Which of the crystals of space group Pmmn has the mean nearest-neighbour distance we are after?

Which of 11 crystals of space group Pmmn has a mean nearest-neighbour distance of 2.5675 Å, within 0.0400 Å? To find out, we calculate the mean nearest-neighbour distance with PBE+D3(BJ) in VASP 6.6.1, one candidate at a time. What we already know is the mean atomic mass of each crystal:

| candidate | mean atomic mass (u) |
|---|---|
| AlHO2 | 15 |
| V2O5 | 26 |
| CdSnSbI | 120 |
| GaSBr | 61 |
| TaMoSe4 | 99 |
| CuTe | 96 |
| ZrNCl | 47 |
| ReMoS4 | 68 |
| ZrMoS4 | 53 |
| VMoS4 | 46 |
| TaMoS4 | 68 |

Among crystals of space group Pmmn, a higher mean atomic mass has mostly gone together with a larger mean nearest-neighbour distance in earlier results. That helps decide which candidate to try.

Our first calculation, for GaSBr, gives 2.4551 Å. That falls short of the target, which points to a higher mean atomic mass. The choice is ReMoS4, with a mean atomic mass of 68 u, and it comes out at 2.3863 Å. The result for ReMoS4 moved away from the target, against the rule of thumb, so the mean atomic mass is not all that counts. The search goes on. Since the value falls short, we look for a higher mean atomic mass and choose TaMoSe4, with 99 u. Its result is 2.5514 Å. After three runs, TaMoSe4 hits the target with 2.5514 Å.